# Screening crystals of two elements by longitudinal speed of sound

I look for a longitudinal speed of sound of 7.8 km/s, within 0.2 km/s, among 12 crystals of two elements. Each candidate is calculated separately with SevenNet-0 in SevenNet.

Earlier calculations give the mean nearest-neighbour distance of each candidate:

| candidate | structure | mean nearest-neighbour distance (Å) |
|---|---|---|
| Co2Au | I4/mmm | 2.5135 |
| NbN | NiAs type | 2.2248 |
| Nb2C | CdI2 type | 2.2020 |
| Cu3Ir | R-3m | 2.5950 |
| ScIn3 | Cu3Au type | 3.2109 |
| Al2Co | P-3m1 | 2.4378 |
| MgO | zinc blende | 1.9999 |
| AlN | zinc blende | 1.9053 |
| TaW6 | C2/m | 2.7285 |
| GaSb | zinc blende | 2.6923 |
| AlIr | CsCl type | 2.6141 |
| Pd3Sb4 | C2/m | 2.7485 |

My choice follows earlier results for crystals of two elements, in which the longitudinal speed of sound is mostly lower where the mean nearest-neighbour distance is larger.

Starting with AlIr: 4.6 km/s.

Too low a result was obtained, and the next candidate, MgO, was picked for its smaller mean nearest-neighbour distance of 1.9999 Å. Its result is 7.9 km/s.

That is the crystal sought. I needed two runs to find it.